The target was a minimum direct gap of 2.0 eV, within 0.1 eV, among 11 crystals of space group Cm. Each candidate was calculated separately with LDA in GPAW.

Values of the formation energy, taken from earlier calculations, were available for all candidates and are listed below.

| candidate | formation energy (eV/atom) |
|---|---|
| Mg2ZnSeS2 | -1.206 |
| ZnCd3S4 | -0.733 |
| Zn6Te3SeS2 | -0.570 |
| Cs2Pb2Br3Cl3 | -1.587 |
| Mg6Te3SeS2 | -1.109 |
| ZnCd3Se4 | -0.564 |
| ZnAlCuSe3 | -0.625 |
| GaAlSb2 | -0.136 |
| Zn3CdSe4 | -0.619 |
| ZnCd3Te4 | -0.364 |
| ZnPb2SeS2 | -0.564 |

Among crystals of space group Cm, a higher formation energy had mostly gone with a smaller minimum direct gap in earlier results, and the candidates were chosen accordingly. First, Zn6Te3SeS2 was calculated, giving 0.9 eV. The value lay below the target. Mg6Te3SeS2, with a lower formation energy of -1.109 eV/atom, was calculated next and gave 2.0 eV. This crystal was the one sought, and no further candidates were examined.